## Tuning the lattice parameter b of PtSi (Pnma) by pressure

Calculations with PET-MAD-S 1.6 in UPET were used to determine the pressure for which PtSi (Pnma) reaches a lattice parameter b of 3.48 Å, within 0.01 Å. Calculations are available only at 0, 3, 6 and 12 GPa, so the answer is limited to these settings.

The first run, at 6 GPa, gives 3.52 Å.

So far the result is too high. Because pressure usually shortens the lattice parameters, the search continued with 12 GPa and obtained 3.49 Å. The result falls within the tolerance, so no further runs are needed. In total the search took two runs.